# Among crystals that contain tungsten, one crystal with the wanted density

Among 10 crystals that contain tungsten, the search is for a crystal with a density of 7.942 g/cm³, allowing 0.200 g/cm³. Each candidate's density is computed in turn with PBE in VASP.

As a guide, the following table gives the mean atomic mass of each crystal, already known.

| candidate | structure | mean atomic mass (u) |
|---|---|---|
| ZrHfWMo3 | R3m | 123.57 |
| GaCuW2O8 | P2 | 52.41 |
| ZrWSi2 | P-6m2 | 82.81 |
| Ti2WMoCN | Imm2 | 66.92 |
| TaW6 | Fmmm | 183.43 |
| Nb2WMo2 | C2/m | 112.31 |
| WMoO6 | Amm2 | 46.97 |
| Nb2WC3 | P-3m1 | 67.61 |
| CrWMo2N4 | P-3m1 | 60.47 |
| Al3Ru2W3 | Pmm2 | 104.33 |

Among crystals that contain tungsten, previous calculations indicate that a higher mean atomic mass usually goes with a higher density. This trend informs which candidate to examine next.

1. The first candidate is Al3Ru2W3, whose density comes out as 11.616 g/cm³.
2. The result exceeds the target, and the search turns to a lower mean atomic mass. The choice is CrWMo2N4, at 60.47 u, which yields 10.344 g/cm³.
3. Too high, then. Moving to a lower mean atomic mass leads to WMoO6 (46.97 u), for which the calculation returns 5.383 g/cm³.
4. A linear estimate from the last two results gives a mean atomic mass of about 53.93 u. GaCuW2O8 is nearest among those left. Its mean atomic mass is 52.41 u, and it gives 7.825 g/cm³.

The result identifies this crystal as the one sought, which concludes the search.